Which of 10 crystals that contain sulfur has a minimum direct gap of 0.42 eV, within 0.05 eV? We calculate the minimum direct gap one candidate at a time with PBE+D3(BJ) in Quantum ESPRESSO. Known values of mean atomic mass for all candidates are given below.

```
candidate,structure,mean atomic mass (u)
Al8Te3Se3S2,Pm,56
P2S3,P-1,32
InSbS3,R3m,67
Sn2Se3S,P-3m1,84
As4Se3S3,Cm,63
SbSCl,Pnma,63
CdSnS2,R3m,74
CuH4C5SN3,P2_1,14
Ga8Te3Se3S2,Pm,78
Bi2Sb2Te3S3,R3m,114
```

Earlier results for crystals that contain sulfur show that a higher mean atomic mass mostly goes with a smaller minimum direct gap, which guides the choice. For P2S3, the first candidate, the minimum direct gap is 1.90 eV. To lower the result, the next candidate has a higher mean atomic mass: Sn2Se3S at 84 u, yielding 0.85 eV. A linear estimate places the target near a mean atomic mass of 105 u. The closest remaining candidate, Bi2Sb2Te3S3 at 114 u, yields 0.43 eV. The search stops here: this is the crystal sought.